# Finding the pressure that gives GaAlSb2 (P-4m2) a chosen lattice parameter c

At which pressure does the lattice parameter c of GaAlSb2 (P-4m2) reach 6.0227 Å, within 0.0100 Å? Calculations with PBEsol in Quantum ESPRESSO 7.5 answer this. Runs can be made at 0, 2, 4 and 6 GPa only.

The search starts at 0 GPa. This gives 6.1214 Å. So far the value was too high. The search moved to 2 GPa because pressure usually shortens the lattice parameters. This run gave 6.0514 Å.

The direction was right, but the step was too short. A run at 4 GPa follows. The result is 5.9906 Å. The results for 2 GPa and 4 GPa lie on either side of the target of 6.0227 Å. These two settings are neighbours, so no setting between them is available. Neither result is within the tolerance. The nearer one is 2 GPa, at 6.0514 Å. A straight line between them gives about 2.9 GPa.

The following table summarizes the runs. Their order is the order in which they were made.

| pressure (GPa) | c (Å) |
|---|---|
| 0 | 6.1214 |
| 2 | 6.0514 |
| 4 | 5.9906 |